Task: find which of 10 crystals that contain lead has a formation energy of -1.72 eV/atom within 0.06 eV/atom, calculating the formation energy with PBEsol in VASP for one candidate at a time. Mean nearest-neighbour distance for each candidate, from earlier calculations:

```
candidate	structure	mean nearest-neighbour distance (Å)
Hg2PbTeSe2	Immm	2.84
Pb3Te2Se	P-6m2	3.16
VPb2BiO6	P4/mmm	2.12
SrFePbBi	I4/mmm	2.97
SiPbO4	I-4	1.71
Hf3SnPb2O9	P4/mmm	2.22
GeSn3Pb4	P2	2.79
VPb2BiO6	Amm2	1.99
Mg5PbSe4S2	Cm	2.53
Na2CdPb	F-43m	3.18
```

The choice is guided by earlier results for crystals that contain lead: a larger mean nearest-neighbour distance mostly means a higher formation energy.

For VPb2BiO6 (P4/mmm), tried first, the formation energy comes out at -1.41 eV/atom. Too high. Next is VPb2BiO6 (Amm2), whose mean nearest-neighbour distance is smaller (1.99 Å). Result: -1.64 eV/atom. Too high, hence SiPbO4, with mean nearest-neighbour distance 1.71 Å, which is smaller. It gives -1.70 eV/atom. So this crystal is the one sought.